We want the in-plane stress of Na2MgSn (P6_3/mmc) to come to −1.227 GPa, give or take 0.200 GPa, by changing the biaxial strain in the (0001) plane. Each run is a calculation with PET-OMat-S in UPET. Only the following settings are available for runs: -3, -1.5, +1.5 and +3 %.

We begin at −3 % and obtain −2.704 GPa. Here more stretching needs more tensile stress. With the value so far too low, that places the next run at +1.5 %, and the result there is 1.040 GPa. A straight line through the last two runs reaches the target at about −1.2 %. The nearest available setting is −1.5 %, which gives −1.226 GPa. We have reached the target of −1.227 GPa within the tolerance, which ends the search.

The following table gathers each run mentioned above, arranged in the order in which it was made.

```
strain (%)  in-plane stress (GPa)
−3                         −2.704
1.5                         1.040
−1.5                       −1.226
```